Using PBEsol in VASP, I searched for the pressure at which TiNiGe (half-Heusler) has a maximum zone-centre phonon frequency without LO shift of 297 cm⁻¹, with a tolerance of 2 cm⁻¹. The calculations were limited to the settings 0, 3, 6 and 12 GPa. Any answer therefore refers to one of these values rather than to a point in between.

I started at 0 GPa, which gives 289 cm⁻¹. The first run used the setting at one end of the available range, and the value it gave was too low. This meant that only the settings on one side of it were left to try, so the next run used 6 GPa, which gave 306 cm⁻¹. A linear estimate from the last two runs puts the target at roughly 2.8 GPa, so the next run was at 3 GPa, the closest setting available. It gives 298 cm⁻¹. The result is within the tolerance of the target, so the search finished after three runs.

The runs are set out below in the order they were done.

| pressure (GPa) | max. phonon at Γ, no LO shift (cm⁻¹) |
|---|---|
| 0 | 289 |
| 6 | 306 |
| 3 | 298 |